Target: mean nearest-neighbour distance of 2.21 Å, tolerance 0.02 Å, among 9 crystals that contain lanthanum. Mean nearest-neighbour distance is computed per candidate, using PBEsol in the unnamed plane-wave code. Mean atomic mass is already known for all candidates:

```
candidate           mean atomic mass (u)
LaTiPt2 (Heusler)                  144.2
La2AlGaNi8 (P-6m2)                  70.3
LaLuO3 (R-3c)                       72.4
LaNd3S4 (Pm-3m)                     87.5
La2CuAg (P4/mmm)                   112.3
LaCrAsS (P4/nmm)                    74.5
LaCu5 (P6/mmm)                      76.1
La2Co3 (Cmce)                       90.9
La3AgAu3Sn4 (Cm)                   144.6
```

Earlier results on crystals that contain lanthanum show a trend: where mean atomic mass is higher, mean nearest-neighbour distance is mostly larger. Candidates are chosen with this in mind.

La2Co3 is run first and gives 2.58 Å. This is too high, so a crystal with a lower mean atomic mass comes next: LaLuO3, whose mean atomic mass is 72.4 u. It gives 2.21 Å. That matches the target of 2.21 Å, so this crystal is the answer. Search closed after two runs.